Worked exercise: screening crystals of space group P-1 for a given formation energy

We searched among 14 crystals of space group P-1 for one with a formation energy of −0.99 eV/atom, within 0.08 eV/atom, calculating the formation energy of one candidate at a time with PBEsol in GPAW 26.7.0.

The mean nearest-neighbour distance of each candidate was already known from earlier calculations and is listed below.

| candidate | mean nearest-neighbour distance (Å) |
|---|---|
| FeCuPt2F12 | 1.9554 |
| KMoS2 | 2.5422 |
| AgSnF6 | 1.9944 |
| Zr2HfSnO8 | 2.0757 |
| VCdBiO6 | 1.8901 |
| Tl2SnSe3 | 2.7287 |
| MnP4 | 2.2019 |
| AlCu | 2.4509 |
| VCdAsO6 | 1.8045 |
| Ge2Sb2Te5 | 2.8744 |
| TaV3B4 | 2.0190 |
| TaVCdO6 | 1.8350 |
| PdPtSe2S2 | 2.2973 |
| Na4TeO5 | 2.0869 |

The choice was guided by earlier results for crystals of space group P-1: among them, a larger mean nearest-neighbour distance mostly came with a higher formation energy.

A first run was made for Zr2HfSnO8, giving −3.04 eV/atom. The last value fell short of the target, so Ge2Sb2Te5, with its larger mean nearest-neighbour distance of 2.8744 Å, was calculated next, giving −0.06 eV/atom. A straight line through the last two results put the target at a mean nearest-neighbour distance of about 2.6251 Å. Of the remaining candidates, KMoS2 came nearest, at 2.5422 Å, and gave −0.97 eV/atom. The result was within the tolerance of the target, which identified this crystal as the one sought.